# Maximum zone-centre phonon frequency without LO shift of ZrO2 (fluorite) as a function of pressure

Calculations with PBEsol in ABINIT are used to locate the pressure at which the maximum zone-centre phonon frequency without LO shift of ZrO2 (fluorite) equals 593.4 cm⁻¹ to within 2.0 cm⁻¹. Runs are available only at 0, 4, 8, 12 and 16 GPa.

Run 1 at 0 GPa: 567.4 cm⁻¹. With the first run at an end of the range and its result too low, the remaining candidates lie on one side. 4 GPa is run next and gives 580.6 cm⁻¹.

A linear estimate from the last two runs puts the target near 7.9 GPa. The closest setting available is 8 GPa, and it yields 593.2 cm⁻¹. The search is complete after three runs, since this value is within the tolerance.